Progress report: searching crystals of two elements for a given mean nearest-neighbour distance

The question is which of 12 crystals of two elements has a mean nearest-neighbour distance of 1.7492 Å, within 0.0400 Å. I answer it by calculating the candidates one after another with PBE in VASP. The mean atomic mass of each candidate is already known and is listed below.

| candidate | structure | mean atomic mass (u) |
|---|---|---|
| Si7Ge3 | R3m | 41 |
| HfN | zinc blende | 96 |
| GePb | zinc blende | 140 |
| PtGe | Pnma | 134 |
| AgPd | R-3m | 107 |
| RhW | CsCl type | 143 |
| MgS | zinc blende | 28 |
| CuO2 | Cmcm | 32 |
| Si3N4 | P31c | 20 |
| PtMo | CsCl type | 146 |
| InCu2 | Amm2 | 81 |
| Ba2Sb | I4/mmm | 132 |

To choose the next candidate, I relied on earlier results for crystals of two elements: in these, a higher mean atomic mass mostly comes with a larger mean nearest-neighbour distance. The first calculation, for PtMo, gives 2.7489 Å. Since the result is too high, I moved to Si7Ge3, whose mean atomic mass is lower at 41 u. The result is 2.3861 Å. Above target, so the next candidate is Si3N4, with a lower mean atomic mass of 20 u. It gives 1.7393 Å. I therefore ended the search here, since this is the crystal I set out to find.